The aim is to find the pressure that brings the volume per atom of Sn2Se3S (P3m1) to 22.9 Å³ within 0.1 Å³. We calculate this with PBE+D3(BJ) in GPAW. We compute this quantity only at 0, 1.5, 3, 4.5 and 6 GPa.

A first calculation at 0 GPa gives 24.7 Å³.

With the current value too high, we turn to 3 GPa, because pressure lowers the volume per atom. This run yields 22.9 Å³. This run satisfies the tolerance and completes the search.